# The work function across films with (010) faces that contain nitrogen: locating a target value

Objective: one of 12 films with (010) faces that contain nitrogen with a work function of 3.363 eV, to within 0.080 eV. Method: PBE in Quantum ESPRESSO 7.5, one candidate per run.

Previously calculated mean nearest-neighbour distances for all candidates are as follows.

```
candidate       crystal structure    film  mean nearest-neighbour distance (Å)
Ta2NbCN2(010)                Amm2  13.8 Å                                2.072
Zr3CN2(010)                  Immm   4.6 Å                                2.224
InAlN2(010)                Pmn2_1   5.9 Å                                1.949
Sc3InN4(010)                 C2/m   4.9 Å                                2.188
Ca2WN2(010)                  C2/m   7.8 Å                                2.117
Zr2TiNbN4(010)               C2/m   4.7 Å                                2.139
Ta3CN2(010)                  Amm2   4.6 Å                                2.024
Zr2HfCN2(010)                Imm2   6.9 Å                                2.245
ZrTiN(010)                   Cmmm   7.7 Å                                2.138
Hf2TiCN2(010)                Imm2   6.8 Å                                2.176
Nb5VN3(010)                    Cm   4.6 Å                                2.021
Y2ScInN4(010)                  Cm   5.1 Å                                2.200
```

Previous results for films with (010) faces that contain nitrogen establish a tendency for the work function to be smaller where the mean nearest-neighbour distance is larger. The search makes use of this.

For Hf2TiCN2(010), the first candidate, the calculated work function is 2.781 eV.

The result is too low. Next is a crystal with a smaller mean nearest-neighbour distance: ZrTiN(010), with 2.138 Å. It gives 3.354 eV.

With this result, the crystal matching the target of 3.363 eV is found.